**Searching crystals that contain hafnium for a wanted band gap**

Target: a band gap of 3.46 eV, within 0.20 eV, among 12 crystals that contain hafnium. Calculations are PBEsol in PySCF 2.15.1, one candidate per run. Before these runs, the structures were relaxed with PBE. I list the known mean atomic mass of every candidate here:

```
candidate  structure  mean atomic mass (u)
Hf2Ag           Cmmm                154.95
HfTiPb2O6     P4/mmm                 73.68
ZrHfO4          Cmmm                 55.62
HfN        rock salt                 96.25
ZrHfN2         P-6m2                 74.43
HfTiPb2O6       Pmm2                 73.68
SrCaHf2O6      I-42m                 58.07
ZrHfO4         P-4m2                 55.62
HfO2        P4_2/nmc                 70.16
HfC           P6_3mc                 95.25
HfSe2         P2_1/c                112.14
HfTi3O8         Cmmm                 37.51
```

For crystals that contain hafnium, earlier results suggest that when the mean atomic mass is higher, the band gap is mostly smaller. That guides my next pick.

For HfC, the first candidate, the result is 0.76 eV. Below target. Next candidate: ZrHfO4 (Cmmm), mean atomic mass 55.62 u, which is lower. It gives 3.42 eV. Good enough: this crystal meets the target, and it took two runs.